Among 9 crystals of space group P31m that contain arsenic, one is sought whose estimated Vickers hardness equals 3.97 GPa within 0.40 GPa. The candidates are calculated one after the other with PBEsol in the unnamed plane-wave code.

For each candidate, the volume per atom has already been calculated. The values are as follows.

| candidate | volume per atom (Å³) |
|---|---|
| GaIn5As6 | 27.2 |
| AlGa2In3As6 | 25.4 |
| Ga6As5N | 20.3 |
| In6AsN5 | 17.1 |
| B6AsN5 | 7.0 |
| In6As5N | 25.5 |
| Al3In3SbAs3P2 | 25.4 |
| Ga6AsN5 | 12.8 |
| Al3In3Sb2As3P | 26.9 |

The choice is guided by earlier results for crystals of space group P31m that contain arsenic: where the volume per atom is larger, the estimated Vickers hardness mostly takes a smaller value.

For In6AsN5, the first candidate, the calculation gives 6.84 GPa.

The value is too high. Taking Ga6As5N next, whose volume per atom is 20.3 Å³ and thus larger, gives 6.97 GPa.

The result for Ga6As5N moved away from the target, contrary to the rule of thumb. The volume per atom is therefore not all that determines the result. The search continues. As the value exceeds the target, the next candidate should have a larger volume per atom. This is AlGa2In3As6, at 25.4 Å³, which gives 4.71 GPa.

The last two results suggest, by a linear estimate, a volume per atom of about 27.1 Å³. GaIn5As6 is closest among those left, at 27.2 Å³. It yields 4.12 GPa.

As this agrees with the target value of 3.97 GPa within the tolerance, this crystal is the one sought.